Tuning the minimum direct gap of Nb2O5 (Cmmm) by strain along [100] under uniaxial stress

We seek the strain along [100] under uniaxial stress for which the minimum direct gap of Nb2O5 (Cmmm) equals 2.72 eV within 0.01 eV. The calculations are done with r2SCAN using VASP. All calculations start from structures that PBE had already relaxed. Calculations could be carried out at -2.4, -1.2, 0, +1.2 and +2.4 % and at no other settings.

Run one is at 0 %, with a result of 2.63 eV. This undershoots the target. To learn which way to move, we try −1.2 %. The result is 2.67 eV. The last two runs suggest, on a straight line, a setting of about −2.7 %. The closest available choice is −2.4 %, which gives 2.71 eV. This is close enough to the target value of 2.72 eV. The search therefore ends.